Target: a mean nearest-neighbour distance of 2.6195 Å, within 0.0300 Å, among 14 crystals of three elements. Candidates are calculated sequentially with PBEsol in VASP. Below, the candidates are listed together with their mean atomic mass, which is known beforehand.

```
candidate  structure  mean atomic mass (u)
Au3Pd3Ir4       Pmmn                167.91
EuCuSb      P6_3/mmc                112.42
WSiGe             Cm                 94.85
Mg2Sb2O7        C2/m                 36.74
NbSe2F        P4/mmm                 67.46
CoNiCu          P3m1                 60.39
CsTe2O6        Fd-3m                 53.79
Mg2Cd5S7         R3m                 59.65
Zr2AlB6         R-3m                 30.48
TiTa3C4         C2/m                 79.85
MgCu2Se2       P-4m2                 61.87
Ni4Bi3Sb       P-3m1                122.93
MnAgO2          R-3m                 48.70
CsCdBr3     P6_3/mmc                 97.01
```

In earlier results for crystals of three elements, crystals whose mean atomic mass is higher mostly have a mean nearest-neighbour distance that is larger as well. This trend steers the search.

1. The calculation for MnAgO2, the first candidate, yields a mean nearest-neighbour distance of 1.9982 Å.
2. The last result is short of the target, so the search moves to Ni4Bi3Sb, which has a higher mean atomic mass (122.93 u). It returns 2.6078 Å.

That matches the target within the tolerance, and the search stops.